Runs with PBEsol in VASP determine at which thickness of a film with (001) faces the ionisation energy of ZrGeO4 (I4_1/a) comes to 7.528 eV, within 0.001 eV. The available settings are limited to 5.3, 7.9, 10.5 and 13.2 Å.

Starting at 13.2 Å, the result is 7.556 eV. With the value of the first run too high at the extreme setting, the search can proceed in one direction only. It continues with 10.5 Å, giving 7.530 eV. Continuing in the same direction, a run at 7.9 Å gives 7.528 eV. With the target of 7.528 eV met within tolerance, no further run is needed. The search took three runs.